Problem: find the pressure for which the calculated lattice parameter c of ZrHfN2 (P4/mmm) lies within 0.002 Å of 4.476 Å. Method: PBEsol, in VASP. Only the following settings are available for runs: 0, 3, 6 and 9 GPa.

At 0 GPa, the starting point, the result is 4.520 Å. Here pressure usually shortens the lattice parameters. With the value so far too high, that places the next run at 3 GPa, and the result there is 4.504 Å.

Drawing a straight line through the last two results, we expect the target near 8.2 GPa. We run at 9 GPa, the closest setting available, and obtain 4.475 Å. This meets the target: at 9 GPa the value is 4.475 Å, after three runs.